**Finding the thickness of a film with (10-10) faces at which W2Mo (CdI2 type) reaches a target density of states near the Fermi level**

At what thickness of a film with (10-10) faces does W2Mo (CdI2 type) reach a density of states near the Fermi level of 0.657 states/eV per atom, within 0.020 states/eV per atom? Calculations with PBEsol in the unnamed plane-wave code can answer that, as follows. Runs can be set up at 3.9, 7.7, 11.6 and 15.4 Å, but not at any setting other than these.

Starting at 15.4 Å, the calculation gives 0.594 states/eV per atom.

The first run used a setting at one end of the range, and its value came out too low. That leaves only the settings on one side, so the next run uses 7.7 Å. It gives 0.884 states/eV per atom.

Going between 7.7 Å and 15.4 Å, where the target must lie, the run at 11.6 Å gives 0.665 states/eV per atom.

That is within tolerance of the target, so the search stops here.